Using WC in SIESTA, I look for the strain along [001] under uniaxial stress at which the band gap of BaLiAgGeSe4 (I-4) equals 0.656 eV, within 0.004 eV. Keep in mind that the calculations cover just 0, +1, +2 and +3 %. Values in between were not computed.

I begin with +3 %, which yields 0.711 eV. My first run already used a setting at one end of the range, and its value came out too high. That leaves only settings on one side, so I try +1 % next. It gives 0.653 eV. This is within the tolerance of the target, so I stop here after two runs. Between the runs, an interpolation puts the exact value of 0.656 eV at about +1.10 %.